### Selecting among crystals of space group C2/m by formation energy

The aim here is to find which of 11 crystals of space group C2/m has a formation energy of -1.69 eV/atom within 0.06 eV/atom, calculating the formation energy with PBEsol in VASP 6.6.1 for one candidate at a time. For every candidate, the table below gives the mean atomic mass, which was known beforehand.

```
candidate    mean atomic mass (u)
Ge3PbO8                     46.09
AlAg                        67.43
Ge3Sn2Te5                  109.33
MgHgSe10                    84.55
Ta2Co3RhRu2                105.47
Al5CoNi2Rh2                 51.70
Ge3Sn2S5                    61.56
Y3Ga2Ir2Sb2                114.90
BiSbTe2Se2                 123.98
Ba4Mg2P3Cl3                 66.43
YSc2AlN4                    32.73
```

The choice of candidates was guided by a trend seen earlier for crystals of space group C2/m: where the mean atomic mass is higher, the formation energy is mostly higher as well.

Ge3Sn2S5 is taken first, and its formation energy comes to -0.33 eV/atom.

To bring the value down, the search moves to a lower mean atomic mass and takes YSc2AlN4 (32.73 u), which gives -1.70 eV/atom.

That matches -1.69 eV/atom within the tolerance, so this crystal is the one being looked for.